For Cd4TeSe3 (Cm), the aim is a density of 5.25 g/cm³, within 0.01 g/cm³, and the quantity to be varied is the share of Te replaced by S. The calculations were carried out at the PBE level in VASP 6.6.1. Calculations are, however, available only at 0, 33.3, 66.7 and 100 %, so the answer must be drawn from these settings alone.

A first calculation at 100 % produces 5.17 g/cm³.

At the extreme setting tried first, the value came out too low. This leaves only the settings on one side of it, and of these 66.7 % is the next to be tried, yielding 5.25 g/cm³.

This agrees with the target of 5.25 g/cm³ to within the tolerance, and the search ends after two runs.